The question is which of 10 crystals of space group R3m has a minimum direct gap of 0.645 eV, within 0.060 eV. The minimum direct gap is calculated for one candidate at a time with r2SCAN in GPAW. The crystal structures were relaxed beforehand with PBE+D3(BJ).

The table below gives the mean atomic mass of each candidate, which is already available.

| candidate | mean atomic mass (u) |
|---|---|
| In2PBr | 85.1 |
| LiGaNCl | 31.5 |
| InSbTeSe2 | 104.4 |
| AuBiAsI | 151.9 |
| Al2PBr | 41.2 |
| InTe | 121.2 |
| Cd2AsI | 106.7 |
| MoSeS | 69.0 |
| WS2 | 82.7 |
| Ga2PBr | 62.6 |

In earlier results for crystals of space group R3m, those with a higher mean atomic mass have mostly had a smaller minimum direct gap, and this guides the choice here.

1. The first candidate is InSbTeSe2, and its minimum direct gap comes out at 1.101 eV.
2. Being too high, this calls for a candidate with a mean atomic mass that is higher. InTe, at 121.2 u, gives 0.603 eV.

This is the one we were after, which ends the search after two runs.